Search over biaxial strain in the (001) plane for CuBr (zinc blende). Goal: volume per atom = 23.05 Å³ within 0.01 Å³. Runs: r2SCAN, GPAW. Runs are available only at 0, +1, +2 and +3 %.

The first calculation, at 0 %, gives 22.89 Å³.
+2 % was chosen next because stretching a crystal usually gives it more volume and the value so far is too low. It gives 23.05 Å³.
The result is close enough to 23.05 Å³. Search ends.